Here 12 crystals that contain aluminium are screened for an elastic constant C12 of 66 GPa, within 4 GPa. The elastic constant C12 of each candidate is computed separately with MACE-MPA-0 in MACE. The volume per atom of each candidate is known from earlier calculations. The following table lists these values.

| candidate | structure | volume per atom (Å³) |
|---|---|---|
| Al7GaCu4 | R3m | 16.186 |
| Al4Pt3Rh | R3 | 14.489 |
| AlGaBi2O6 | R3 | 12.103 |
| Y4AlN5 | R-3m | 13.496 |
| AlNi2Si | P4/mmm | 11.465 |
| LiCr4AlS8 | F-43m | 18.117 |
| Ti3Al2W3C4 | P3m1 | 12.315 |
| Mn2ZnAl | P4/mmm | 13.363 |
| LuScAl2O6 | R3 | 10.634 |
| VMn2Al | Heusler | 12.167 |
| Hf3AlC2 | P6_3/mmc | 15.277 |
| Al5GaN6 | P31m | 10.847 |

Among crystals that contain aluminium, a larger volume per atom mostly goes with a lower elastic constant C12, as earlier results show. The search uses this to choose the next candidate.

The first candidate, Al5GaN6, gives 128 GPa.

The result is above the target. The next candidate, Hf3AlC2, has a larger volume per atom of 15.277 Å³ and gives 96 GPa.

Since the result is too high, LiCr4AlS8 is chosen next for its larger volume per atom of 18.117 Å³. It yields 67 GPa.

This crystal is therefore the one that was sought.